# How the mean nearest-neighbour distance of CoAg2Sn (P4/nmm) responds to shear strain between [001] and [110]

The aim is to find the shear strain between [001] and [110] at which the mean nearest-neighbour distance of CoAg2Sn (P4/nmm) reaches 2.680 Å, within 0.001 Å. Calculations with PBEsol in VASP 6.6.1 answer this. Calculations could be carried out at 0, +1.2, +2.4 and +3.6 % and at no other settings.

At 0 %, the calculation yields 2.687 Å. Since the first setting lies at one end of the range, a result that is too high leaves only one side open. The search moves to +2.4 %. This run gives 2.673 Å. A straight line through the last two runs reaches the target at about +1.2 %. The nearest available setting is +1.2 %. It gives 2.680 Å. The result falls within the tolerance. In total, the search took three runs.